### Tuning the mean nearest-neighbour distance of Zr4Ru2N (Fd-3m) by pressure

We searched for the pressure that brings the mean nearest-neighbour distance of Zr4Ru2N (Fd-3m) to 2.42 Å within 0.01 Å, calculating each setting with PBEsol in Quantum ESPRESSO 7.5. Calculations are available only at 0, 4, 8 and 16 GPa, so the answer is limited to these settings.

The first run, at 0 GPa, gives 2.45 Å.

Given that pressure usually brings the atoms closer together, a value that is too high points toward 4 GPa, and the run there gave 2.44 Å.

The change was in the right direction but too small, and the next run, at 8 GPa, goes further. It gives 2.42 Å.

The result falls within the tolerance, so no further runs are needed. In total the search took three runs.